### Ir3RuO8 (Immm): adjusting biaxial strain in the (100) plane to reach a chosen density

Goal: find the biaxial strain in the (100) plane at which the density of Ir3RuO8 (Immm) reaches 10.587 g/cm³, within 0.020 g/cm³. We run r2SCAN calculations in VASP 6.6.1. The only settings we can calculate are -3, -2, -1 and 0 %.

We start at 0 % and get 10.443 g/cm³.

The current value is too low. Because stretching a crystal usually lowers its density, the search continues with -1 % and gets 10.589 g/cm³.

This is within the tolerance, so the search stops here.